The task: find, among 12 single layers, one with an effective hole mass of 0.24 mₑ, to within 0.04 mₑ. Each candidate is calculated separately with rev-vdW-DF2 in CP2K. Each candidate's band gap has been calculated before. The values are listed below.

```
candidate	band gap (eV)
ZrHf3Se6S2	0.5
ZrHfSe4	0.5
ZrHf3Se8	0.5
BN	4.7
HfS2	1.3
CdPSe3	1.3
InBrO	2.2
WMoSe3S	1.6
MoO3	1.7
ZrHf3SeS7	1.0
W2MoSe3S3	1.7
GeSb2Te3Se	0.7
```

Earlier results for single layers show that a larger band gap mostly goes with a larger effective hole mass. This guides the choice. We start with W2MoSe3S3. The result is 0.51 mₑ. Since the result is too high, we choose a crystal with a smaller band gap. This is ZrHf3SeS7, at 1.0 eV. Its result is 0.24 mₑ. That matches the target. The search stops here.